Pressure and the mean nearest-neighbour distance of Na2O (antifluorite)

Calculations with PBEsol in VASP 6.6.1 were used to find at which pressure the mean nearest-neighbour distance of Na2O (antifluorite) came to 2.3043 Å, within 0.0050 Å. The calculations could be set up only at the following settings: 0, 2.5, 5 and 7.5 GPa.

The starting point was 2.5 GPa, where the value came out as 2.3576 Å. At this point the result was too high. It is known that pressure usually brings the atoms closer together, so the search moved to 7.5 GPa. This gave 2.3016 Å. That value was close enough to 2.3043 Å, and the search stopped there, having taken two runs. Between the runs, interpolation gave about 7.26 GPa as the setting for exactly 2.3043 Å.